Target: a transverse strain of 0.38 % ± 0.04 % for MnCoNi2 (Pmmm). Setting varied: strain along [001] under uniaxial stress. Method: CHGNet 0.3.0, run in the chgnet package. Runs are possible only at the following settings: -1, -0.5, +0.5 and +1 %.

At -0.5 % the first run gives 0.19 %.

-1 % is chosen next, because the value is too low and a crystal that is stretched in one direction usually shrinks across it. It gives 0.39 %. This lies within the tolerance of the target, so no further run is needed. Total: two runs.